Using PBEsol in the unnamed plane-wave code, I searched for the biaxial strain in the (100) plane at which Na3V6N11 (P4bm) has an effective hole mass of 1.830 mₑ, within 0.020 mₑ. The available runs are at 0, +1.2, +2.4 and +3.6 %, and computing at any other setting was not possible.

At 0 %, the first calculation comes out at 1.663 mₑ. With the first run at the end of the range already too low, the search could only move one way. Running +2.4 % gave 1.778 mₑ. From a linear estimate through the last two runs, the target should be near +3.5 %. The closest available setting, +3.6 %, gives 1.862 mₑ. No setting hits the target. The target of 1.830 mₑ lies between the results for +2.4 % and +3.6 %, two neighbouring settings, but neither is within tolerance. The closest is +3.6 % at 1.862 mₑ, and a straight line between the two results reaches the target at about +3.1 %.